Which of 12 crystals that contain antimony has a band gap of 0.42 eV, within 0.09 eV? To find out, we calculate the band gap with HSE06@PBE in GPAW, one candidate at a time. The atomic positions and cell shapes come from an earlier relaxation with PBEsol.

Each candidate's mean atomic mass is known in advance, as the table shows:

| candidate | mean atomic mass (u) |
|---|---|
| Al3In2Sb2As3 (Cm) | 77.9 |
| In2SbCl (Pmn2_1) | 96.7 |
| AlGa7SbAs5P2 (Pm) | 67.1 |
| Al2Ga3Sb4As (Cm) | 82.5 |
| Ga4SbAsP2 (Pmm2) | 67.2 |
| Al2In2SbP3 (Amm2) | 62.3 |
| KZnSb (P-6m2) | 75.4 |
| Cs2LiSbCl6 (Fm-3m) | 60.7 |
| Al3Sb2P (Cmc2_1) | 59.2 |
| TaSbO5 (Amm2) | 54.7 |
| BaCa2Sb2 (Cmc2_1) | 92.2 |
| AgSbS2 (R-3) | 73.4 |

Earlier results for crystals that contain antimony offer a useful guide: those with a higher mean atomic mass mostly have a smaller band gap.

Al2In2SbP3 goes first, and its band gap comes out at 1.24 eV. The result is above the target, so we turn to a crystal with a higher mean atomic mass, namely KZnSb (75.4 u), which gives 1.23 eV. The value lies above the target. A crystal with a higher mean atomic mass should help, so BaCa2Sb2 (92.2 u) is next, giving 0.73 eV. That is too high, so the next pick has a higher mean atomic mass: In2SbCl, at 96.7 u. It gives 0.48 eV. This is the crystal we were looking for.